This section searches 8 crystals of three elements for one with a density of 4.9 g/cm³. A deviation of 0.2 g/cm³ is allowed. Each candidate is calculated separately with PET-MAD-S 1.6 in UPET. For all candidates, the mean atomic mass is already available. The following table lists it.

| candidate | mean atomic mass (u) |
|---|---|
| In4Sb3As (Amm2) | 112.4 |
| LiTaO3 (Cmcm) | 47.2 |
| NiSiGe (half-Heusler) | 53.1 |
| GaAg9Sn2 (P-3m1) | 106.5 |
| Ti2NbGe6 (C222) | 69.4 |
| B2AsN (P-4m2) | 27.6 |
| RbMgH3 (cubic perovskite) | 22.6 |
| Hf2CN (C2/m) | 95.7 |

Earlier results for crystals of three elements show a trend. Those with a higher mean atomic mass mostly have a higher density. We use this to guide the choice. The first candidate is LiTaO3. Its density comes out as 5.7 g/cm³. The value lies above the target. A crystal with a lower mean atomic mass is therefore next. This is B2AsN, at 27.6 u. The result is 4.8 g/cm³. The target of 4.9 g/cm³ is met within the tolerance. The search over crystals took two runs.